The question is at which biaxial strain in its plane the work function of TaS2 (single layer) reaches 5.942 eV, within 0.005 eV. I approached it with PBEsol calculations in Quantum ESPRESSO 7.5. It should be said that the calculations are restricted to -1.6, -0.8, 0, +0.8 and +1.6 %.

At +1.6 %, the calculation gives 6.010 eV.

An extreme setting was used first, and the value it produced is too high. The remaining options are all on one side, so the next run is at +0.8 %, with the result 5.986 eV.

Drawing a straight line through the two most recent points puts the target near -0.67 %, so the next run is at -0.8 %, the closest setting available, and it yields 5.939 eV.

That is close enough to the target of 5.942 eV, and the search concludes after three runs.